Among 9 crystals with the rock-salt structure, we are looking for a mean nearest-neighbour distance of 2.617 Å, within 0.020 Å, calculating one candidate after another with PBEsol in Quantum ESPRESSO.

The mean atomic mass is already known for every candidate and is listed below.

\begin{tabular}{lr}
\hline
candidate & mean atomic mass (u) \\
\hline
RbF & 52 \\
VH & 26 \\
KF & 29 \\
NbP & 62 \\
ScP & 38 \\
CsF & 76 \\
AlAs & 51 \\
NiS & 45 \\
BeS & 21 \\
\hline
\end{tabular}

Previous calculations on crystals with the rock-salt structure show a pattern: where the mean atomic mass is higher, the mean nearest-neighbour distance is mostly larger as well. This steers our choice.

The first candidate is BeS, and it gives 2.294 Å. The value is too low, so we went for ScP, which has a higher mean atomic mass of 38 u. It gives 2.623 Å. With that, we have found the crystal we wanted, and no further candidates need checking.